For Al2InAs2P (I-4m2), we look for the pressure that gives a lattice parameter c of 17.2319 Å within 0.0090 Å. Each run is a calculation with PW91 in Quantum ESPRESSO. The setup permits calculations at 0, 0.5, 1 and 2 GPa, and no other values can be chosen.

A first calculation is made at 0 GPa. The result is 17.4013 Å. The value obtained so far is too high. Since pressure usually shortens the lattice parameters, the next run uses 0.5 GPa, which gives 17.3552 Å. A straight line through the last two runs reaches the target at about 1.84 GPa. The nearest available setting is 2 GPa, which gives 17.2279 Å. This result lies within the tolerance of the target, and the search ends here.